At which biaxial strain in the (001) plane does the band gap of KMgF3 (cubic perovskite) come to 10.71 eV? The tolerance is 0.02 eV. To answer this, I ran G0W0@PBE calculations in VASP 6.6.1. These calculations start from structures that had already been relaxed with PBE. Results can be computed for 0, +1.2, +2.4 and +3.6 %, but not for any other setting.

The first run, at 0 %, gives 11.09 eV.
A value above the target at the end of the range leaves only one direction open. The run with +2.4 % comes next and gives 10.84 eV.
Following a straight line through the last two points, the target lies near +3.6 %. The next run is therefore at +3.6 %. It gives 10.71 eV.
The result matches 10.71 eV within the tolerance. So the search stops after three runs.